Using SevenNet-0 in SevenNet, we search for the share of Cl replaced by I that gives Cs2HgPdCl6 (I4/mmm) a formation energy of -1.181 eV/atom, within 0.020 eV/atom. Calculations were possible only at 0, 16.7, 50, 83.3 and 100 %.

We start at 0 %, which gives -1.250 eV/atom. Our first run used the outermost setting there is, and the value it gave is too low. That leaves just one side to explore, so we move on to 16.7 %, which yields -1.184 eV/atom. That is close enough to the target of -1.181 eV/atom, and the search stops after two runs.